**Finding the biaxial strain in the (001) plane that gives Al3Cu2Ir (Cmmm) a chosen volume per atom**

The goal here is to find the biaxial strain in the (001) plane at which Al3Cu2Ir (Cmmm) has a volume per atom of 12.83 Å³, within 0.02 Å³. We answer this with LDA, using SIESTA 5.4.2. Keep in mind that the settings are fixed in advance. Only 0, +1.2, +2.4 and +3.6 % can be used.

A first calculation at +3.6 % yields 13.14 Å³. To correct a value that is too high, we use the fact that stretching a crystal usually gives it more volume. This leads to +2.4 %, and the run gives 12.98 Å³.

From the last two runs, a linear estimate gives about +1.3 %. The run at +1.2 %, the nearest setting available, yields 12.84 Å³. This is within the tolerance, so the search ends after three runs.